Among sheets that contain zirconium, a crystal with the wanted ionisation energy

Out of 9 sheets that contain zirconium, we want the one with an ionisation energy of 5.404 eV within 0.030 eV. The ionisation energy comes from PBE calculations in SIESTA, done candidate by candidate. We did not relax the structures again here. They come from an earlier relaxation with PBEsol. From earlier calculations we already know the band gap of every candidate. Here they are:

| candidate | band gap (eV) |
|---|---|
| ZrHf2SeS5 | 0.981 |
| ZrSe2 | 0.446 |
| Zr2Hf4Se11S | 0.498 |
| Zr2Hf4Se7S5 | 0.681 |
| Zr3PtSe8 | 0.280 |
| ZrHf2S6 | 1.102 |
| ZrS2 | 1.064 |
| Zr3TeS5 | 0.683 |
| ZrHf2Se6 | 0.473 |

To pick candidates we lean on earlier results for sheets that contain zirconium: those with a larger band gap mostly have a higher ionisation energy.

1. We start with ZrSe2, which gives 5.603 eV.
2. That is too high, so next we take a crystal with a smaller band gap: Zr3PtSe8, whose band gap is 0.280 eV. It gives 5.414 eV.

That is within the tolerance, so this is the crystal we were looking for.